We look for the biaxial strain in the (001) plane at which the band gap of TaAlO4 (Cmc2_1) reaches 2.974 eV, within 0.030 eV, and answer this with PBEsol calculations in VASP 6.6.1. We restrict the search to -1.5, -0.75, 0, +0.75 and +1.5 %, since the setup allows runs at these settings only.

We start at 0 % and get 3.262 eV. Too high so far. To learn which way to go, we add a run at +1.5 %, which gives 2.981 eV. We meet the target of 2.974 eV at +1.5 %, with 2.981 eV. This takes two runs altogether.